For Na2SrSnO4 (P-6m2), the question was at which strain along [0001] under uniaxial stress its transverse strain would equal 0.226 %, to within 0.030 %. Runs with PBE in GPAW were made to answer it. Runs could be performed only at -1.6, -0.8, +0.8 and +1.6 %.

Starting at -1.6 %, the first result was 0.293 %. The result up to this point had been too high. As a crystal that is stretched in one direction usually shrinks across it, -0.8 % lay on the side that should correct this, and it gave 0.143 %. Although the target of 0.226 % fell between the results for the neighbouring settings -1.6 % and -0.8 %, both missed it by more than the tolerance. The best of them was -1.6 %, which gave 0.293 %. A linear estimate put the target at about -1.24 %.